Calculations with LDA in CP2K 2026.2 are used to find a suitable shear strain between [001] and [110] for Ge (diamond). The target is a mean nearest-neighbour distance of 2.412 Å. The tolerance is 0.001 Å. The available settings are limited to 0, +1.5, +3 and +4.5 %.

A first calculation is made at 0 %. It returns 2.421 Å.

An extreme setting was used first. Its result is too high. This leaves the settings on one side only. The workflow selects +1.5 % from them and obtains 2.413 Å.

This value lies within the tolerance. The search is complete after two runs.